Which of the films with (100) faces has the wanted work function

Among 12 films with (100) faces, we look for one with a work function of 4.991 eV, within 0.060 eV. The work function is calculated for one candidate at a time with PBE in GPAW.

The table below gives the mean nearest-neighbour distance for each candidate, taken from earlier calculations.

```
candidate      crystal structure                     film  mean nearest-neighbour distance (Å)
Rb2PtS2(100)                Immm                    5.5 Å                                 2.68
ZrPtGe2(100)              Pmn2_1                    4.1 Å                                 2.65
Al3In(100)                I4/mmm                   10.5 Å                                 2.97
SnSb(100)                      –  12 Å, Sb at the surface                                 2.96
BaAl4(100)                I4/mmm                    9.1 Å                                 2.86
CuS2(100)                   Pnnm                    4.7 Å                                 2.13
Co2ReWP2(100)             Pmn2_1                    7.6 Å                                 2.27
LaCu2Ge2(100)             I4/mmm                    8.5 Å                                 2.59
WMo(100)                    Cmmm                    7.9 Å                                 2.66
WSiGe(100)                  I4mm                    9.9 Å                                 2.61
W4BO(100)                  I-4m2                    8.7 Å                                 2.12
Pt2SiGe(100)              Pmn2_1                    3.7 Å                                 2.47
```

Previous results for films with (100) faces point to a pattern. Those with a larger mean nearest-neighbour distance tend to have a smaller work function, and this pattern steers the search.

Starting with WSiGe(100), we find a work function of 4.825 eV.

To bring the value up toward the target, we take Pt2SiGe(100), with a smaller mean nearest-neighbour distance of 2.47 Å. Its result is 4.837 eV.

The result is below the target. Turning to a crystal with a smaller mean nearest-neighbour distance, we pick CuS2(100) (2.13 Å) and get 5.217 eV.

Following a straight line through the latest pair of results gives a mean nearest-neighbour distance of about 2.33 Å. At 2.27 Å, Co2ReWP2(100) is the closest candidate left, and it gives 4.962 eV.

This is close enough to the target of 4.991 eV, so this crystal is the one the search was looking for, found after four runs.